This study searches for the biaxial strain in the (0001) plane that brings the band gap of ScFeBi2O6 (R3) to 0.738 eV, to within 0.010 eV, using PBEsol calculations in GPAW 26.7.0. Runs can be performed at -2.4, -1.2, 0, +1.2 and +2.4 %, and at no settings in between.

The first run, at 0 %, gives 0.877 eV.

The first value lies above the target, but with only one point the direction is unclear. A second run at -2.4 % gives 0.741 eV. This meets the target of 0.738 eV within the tolerance, so the search stops after two runs.